Goal: which of 9 crystals of space group P-4m2 has a Debye temperature of 301.59 K, within 10.00 K? Debye temperature calculated one candidate at a time, with PBEsol in the unnamed code.

The table lists the volume per atom for each candidate. These values come from earlier calculations.

| candidate | volume per atom (Å³) |
|---|---|
| MgZnCd2O4 | 13.812 |
| Al2AsP | 21.610 |
| TiIr2Mo5 | 15.051 |
| Y2O3 | 15.321 |
| In3AgAs2Se2 | 27.790 |
| Sc3AgAs2Se2 | 26.999 |
| Ga3CuAs2Se2 | 22.120 |
| Al3CuP2Se2 | 20.856 |
| InAgSe2 | 27.264 |

Among crystals of space group P-4m2, earlier results link a larger volume per atom to a lower Debye temperature in most cases. The choice follows this.

Run 1 is InAgSe2. Its Debye temperature comes out at 174.91 K. Under target, so smaller volume per atom next. Candidate Al2AsP, volume per atom 21.610 Å³. Result: 442.92 K. Over target, so larger volume per atom next. Candidate Sc3AgAs2Se2, volume per atom 26.999 Å³. Result: 138.03 K. This is below the target, so a crystal with a smaller volume per atom is next: Ga3CuAs2Se2, with 22.120 Å³. It gives 298.57 K. This crystal is the one we wanted. Search done after four runs.